Among 10 crystals that contain copper, one is sought whose minimum direct gap equals 1.07 eV within 0.09 eV. The candidates are calculated one after the other with PBEsol+D3 in GPAW. The crystal structures had been relaxed with PBEsol before these calculations. The table below lists the mean atomic mass of each candidate, which is already known.

| candidate | mean atomic mass (u) |
|---|---|
| KCuH2O2 (C2) | 23 |
| LiAl4Cu3O8 (C2) | 27 |
| GaCuSe2 (I-42d) | 73 |
| CsCuH2O2 (C2) | 38 |
| K2CuAuO4 (Amm2) | 50 |
| NaCuH2O2 (C2) | 20 |
| Cu2O (Pn-3m) | 48 |
| GaCuCl4 (Cmmm) | 46 |
| Cu4SeO (P-43m) | 58 |
| RbCuH2O2 (C2) | 31 |

Among crystals that contain copper, the minimum direct gap has in earlier results mostly fallen as the mean atomic mass rises, and the search is guided accordingly. The first candidate is GaCuSe2, whose minimum direct gap comes out as 0.15 eV. The result lies below the target. The next choice is therefore Cu4SeO, whose mean atomic mass of 58 u is lower. Its result is 1.13 eV. The result matches the target of 1.07 eV within the tolerance, so this crystal is the one looked for, found after two runs.